Here we have 15 crystals of space group P-3m1, and we want the one whose volume per atom is 29.6 Å³, give or take 0.6 Å³. The volume per atom of each candidate gets calculated with PBE in VASP 6.6.1, one after the other.

Here is the mean atomic mass of each candidate, which is already known:

| candidate | mean atomic mass (u) |
|---|---|
| RuSi4 | 43 |
| Ga3P2 | 54 |
| Zr4B | 75 |
| Ti2Cl | 44 |
| BiSbS4 | 76 |
| NaBI2 | 72 |
| In3H2 | 69 |
| Ga2InN3 | 49 |
| MgCd5Se6 | 88 |
| AgCl | 72 |
| ScAl5 | 30 |
| Sn3S2 | 84 |
| CsMoPb4 | 176 |
| Zn3Se2 | 71 |
| RhIr2 | 162 |

Because earlier results for crystals of space group P-3m1 show a higher mean atomic mass mostly paired with a larger volume per atom, the mean atomic mass guides which candidate to try.

First up is Sn3S2, at 25.1 Å³.

The result lies below the target. The next candidate therefore has a higher mean atomic mass, namely RhIr2 at 162 u, and gives 14.5 Å³.

That didn't go as expected. With RhIr2 we landed further from the target, so clearly the mean atomic mass isn't all that matters. Since the result is below the target, I picked a crystal with a higher mean atomic mass, CsMoPb4 with 176 u, and got 30.1 Å³.

So the search is over, since this crystal is the one being looked for.